In this example we want to find the biaxial strain in the (010) plane at which the minimum direct gap of HfSi2SnO8 (P2) comes to 2.87 eV, within 0.01 eV. We answer this with calculations using PBE in SIESTA. Only -1, 0, +1 and +2 % are available as settings for the runs, and any answer must be chosen from among them.

We begin with a first run at +2 %, which gives 2.73 eV. Since the first run sat at the edge of the available settings and its value was too low, all remaining candidates lie on one side. Of these, +1 % comes next, and it gives 2.81 eV.

A linear estimate from the last two runs points to roughly +0.2 %. The nearest setting we can use is 0 %, which gives 2.87 eV. This is close enough to 2.87 eV to count as a match, so no further runs are needed. In total we made three runs.